Using MACE-MPA-0 in MACE 0.3.16, we calculate the longitudinal speed of sound of 14 crystals of space group R3m that contain sulfur one at a time until one comes to 3.372 km/s, within 0.080 km/s. The table below lists the known mean atomic mass of each candidate.

| candidate | mean atomic mass (u) |
|---|---|
| Zn7Se3S4 | 59 |
| Hg7Se5S2 | 133 |
| Cu2SiGeAs2S2 | 55 |
| HfSn3Se4S4 | 82 |
| Hg4Te2SeS | 146 |
| Sn2Pb3Se4S | 121 |
| Mg2TeS | 52 |
| Cd4Te2SeS | 102 |
| Mg4Te2SeS | 58 |
| RbK3SeS4 | 46 |
| Cd7Se2S5 | 79 |
| Cd4HgS5 | 81 |
| Mg4CdS5 | 37 |
| Mn4Te2SeS | 73 |

To choose the next candidate, we rely on a trend seen in earlier results for crystals of space group R3m that contain sulfur: a higher mean atomic mass mostly comes with a lower longitudinal speed of sound.

Our first choice is Cd4Te2SeS. Its longitudinal speed of sound is 3.260 km/s.

That is too low, so next comes a crystal with a lower mean atomic mass: Cd4HgS5, whose mean atomic mass is 81 u. It gives 3.709 km/s.

The result is above the target, so we pick a crystal with a higher mean atomic mass. HfSn3Se4S4, at 82 u, gives 3.348 km/s.

So this is the crystal in question, and no further candidates need to be checked.